# Screening crystals that contain boron for a target maximum zone-centre phonon frequency without LO shift

Among 8 crystals that contain boron, one with a maximum zone-centre phonon frequency without LO shift of 951 cm⁻¹ within 30 cm⁻¹ is sought. GFN1-xTB calculations in tblite 0.8.0, one candidate at a time.

Candidates and their known mean atomic mass:

\begin{tabular}{lr}
\hline
candidate & mean atomic mass (u) \\
\hline
B3AsP2 (Cmc2\_1) & 28 \\
Al2InBAs4 (R3m) & 60 \\
B3AsP2 (I-4m2) & 28 \\
B2PN (Amm2) & 17 \\
Ga2InBAs4 (Pm) & 71 \\
B3P2N (P3m1) & 18 \\
B2AsN (P3m1) & 28 \\
AlB5P3N3 (Amm2) & 18 \\
\hline
\end{tabular}

Among crystals that contain boron, those with a higher mean atomic mass have mostly had a lower maximum zone-centre phonon frequency without LO shift in earlier results, which guides the search. The first candidate, B3AsP2 (I-4m2), gives 764 cm⁻¹. Since the result falls short, the next pick has a lower mean atomic mass: B2PN at 17 u, yielding 1351 cm⁻¹. Above the target, so a higher mean atomic mass is tried next. B3P2N, at 18 u, gives 970 cm⁻¹. This crystal is the one looked for, and the search ends here.